Screening of crystals that contain silicon for a target density

A search is made among 10 crystals that contain silicon for a density of 3.80 g/cm³, within 0.40 g/cm³. One candidate at a time is calculated, with PBE+rVV10L in VASP 6.6.1.

Known in advance for all candidates is the mean atomic mass, given in the following table.

```
candidate     structure  mean atomic mass (u)
Si5PbN8           F-43m                    33
Ta3Si             Pm-3n                   143
HfSi5N8             I-4                    31
WSiGe              I4mm                    95
HfSiGe4N8           R3m                    44
Zr2SiPb          Pmn2_1                   104
NbSi2          fluorite                    50
TiSiO4            F-43m                    23
VWSi       half-Heusler                    88
IrSi               Pnma                   110
```

Earlier results for crystals that contain silicon show that those with a higher mean atomic mass mostly have a higher density. This was used to guide the choice. A first calculation, for WSiGe, gives 10.89 g/cm³. Since the last value exceeds the target, a candidate with a lower mean atomic mass is chosen. TiSiO4 (23 u) gives 1.86 g/cm³. A linear estimate from the last two results places the target near a mean atomic mass of 38 u. The closest remaining candidate, Si5PbN8 at 33 u, gives 5.75 g/cm³. The last two results, joined by a straight line, point to a mean atomic mass of about 28 u. Nearest among those left is HfSi5N8 (31 u), which gives 4.82 g/cm³. Result of the search: no match. The mean atomic mass of the wanted crystal is bounded by the results so far and by the search rule to the range from 23 u to 31 u. The untried candidates include no crystal in this range. The closest value, 4.82 g/cm³, was obtained for HfSi5N8.